Tuning the maximum zone-centre vibration frequency of LiGaO2 (R-3m) by share of Ga replaced by Al

This section determines the share of Ga replaced by Al at which the maximum zone-centre vibration frequency of LiGaO2 (R-3m) reaches 568 cm⁻¹, within 7 cm⁻¹, using PBEsol calculations in VASP 6.6.1. Calculations are available only at the settings 0, 33.3, 66.7 and 100 %.

Starting at 33.3 %, the calculation returns 603 cm⁻¹. To learn which way to move from a value above the target, a second calculation is carried out at 100 %. It gives 714 cm⁻¹. The last two runs, joined by a straight line, point to roughly 12 %. At 0 %, the closest setting that can be used, the result is 565 cm⁻¹. This satisfies the tolerance, which concludes the search.